Among 11 films with (100) faces, one with an electron affinity of 3.2 eV is sought. The tolerance is 0.1 eV. Calculations use HSE06 in VASP and cover one candidate per run. The calculations used structures relaxed earlier with PBEsol.

The following table gives the band gap of the candidates. These values come from earlier calculations.

```
candidate,crystal structure,film,band gap (eV)
Sc2GeTe4(100),I-4m2,11.7 Å,1.1
GaIn4As4P(100),I-4m2,4.2 Å,1.9
Ga3Sb2As(100),Imm2,8.4 Å,1.4
In3SbP2(100),I-4m2,8.6 Å,1.4
NaNO2(100),Imm2,8.9 Å,4.2
KHS(100),P2_1/m,8.4 Å,4.0
Ga3SbAs2(100),I-4m2,8.2 Å,1.4
Zn5TeSeS3(100),Imm2,7.9 Å,2.5
In3SbAsP(100),Imm2,10.9 Å,1.2
YAgTe2(100),P-42_1m,10.4 Å,1.2
YSc2InN4(100),I-4m2,11.6 Å,2.0
```

Among films with (100) faces, a larger band gap mostly goes with a smaller electron affinity. Earlier results show this. The search uses it as a guide.

Sc2GeTe4(100) is calculated first. It gives 4.0 eV. The last result is too high. A crystal with a larger band gap is next. This is GaIn4As4P(100), with a band gap of 1.9 eV. It gives 3.5 eV. Linear estimate: band gap of about 2.4 eV. Nearest remaining candidate: Zn5TeSeS3(100), at 2.5 eV. Result: 3.2 eV. This crystal matches the target of 3.2 eV. The search is complete after three runs.